At which strain along [0001] under uniaxial stress does the band gap of SiGe (P-3m1) reach 0.25 eV, within 0.01 eV? Calculations with r2SCAN in GPAW are used to find it. No settings other than 0, +1.2, +2.4 and +3.6 % can be run.

Starting at 0 % gives 0.42 eV. Too high at the extreme setting, so the next run moves inward. At +2.4 % the result is 0.32 eV. A straight line through the last two runs reaches the target at about +4.1 %. The nearest available setting is +3.6 %, which gives 0.26 eV. This is within the tolerance, and the search ends after three runs.